# Finding the strain along [111] under uniaxial stress that gives Si (diamond) its target volume per atom

At which strain along [111] under uniaxial stress does the volume per atom of Si (diamond) come to 19.71 Å³, within 0.01 Å³? We answer this with LDA runs in ABINIT. The setup allows runs at -0.75, 0, +0.75 and +1.5 % and at no other settings.

The run at -0.75 % gives 19.53 Å³. So far the value is too low, and stretching a crystal usually gives it more volume. This points to +0.75 % as the next setting. It gives 19.71 Å³. This meets the target of 19.71 Å³, so no further runs are needed.